## Candidates for a given volume per atom from crystals of space group Imm2

The goal is to find, among 12 crystals of space group Imm2, a crystal with a volume per atom of 6.9 Å³. A deviation of 0.7 Å³ is accepted. The volume per atom of each candidate is computed separately with PBEsol in VASP. For every candidate, the mean atomic mass is known in advance. It is listed below.

```
candidate,mean atomic mass (u)
SrCaSn2Se6,83.89
Hf2GeSnO8,56.36
HfTi2NbO8,41.26
Cd4HgSe5,104.51
Ca6SiGeO2,37.32
Mg5TeSe4,56.50
CdHg4S5,107.51
InSbTe2Se,114.15
SnPb2Te2Se,144.55
V4Co4N,50.39
GaB2N3,22.23
GaSb2As3,89.67
```

Within crystals of space group Imm2, the mean atomic masses and volumes per atom from earlier results mostly rise together. A higher mean atomic mass thus points to a larger volume per atom. This guides which candidate is tried next.

Candidate one is V4Co4N. Its calculated volume per atom is 10.8 Å³. Too high, so we move to a lower mean atomic mass. The candidate is Ca6SiGeO2, at 37.32 u. The calculation yields 20.4 Å³. Ca6SiGeO2 does not follow the rule of thumb. Its result lies further from the target, so other factors besides mean atomic mass matter. Since the value is too high, GaB2N3 is tried next because of its lower mean atomic mass of 22.23 u. Its result is 7.4 Å³. This crystal fulfils the target of 6.9 Å³. The search is complete.